At which isotropic strain does the volume per atom of ZrSe2 (CdI2 type) come to 23.6 Å³, within a tolerance of 0.1 Å³? To answer this, a series of PBE+D3(BJ) calculations was run in the unnamed plane-wave code. Calculations are available only at -3, -2, -1.5, -1, -0.5, 0, +0.5, +1, +1.5, +2 and +2.5 %, so the answer can be given only in terms of these settings.

Starting at +2 %, the first run returns 25.8 Å³. The value obtained so far is too high, and since a stretched lattice has more volume per atom, the next run was placed at -0.5 %, which gave 23.9 Å³. A linear estimate based on the last two runs puts the target near -0.89 %. Since the closest setting available is -1 %, the run is made there, with a result of 23.6 Å³. Since this agrees with the target of 23.6 Å³ within the tolerance, no further runs are needed.

The table below summarises these runs, each listed in its place in the sequence of the work.

```
strain (%)  volume per atom (Å³)
2                           25.8
-0.5                        23.9
-1                          23.6
```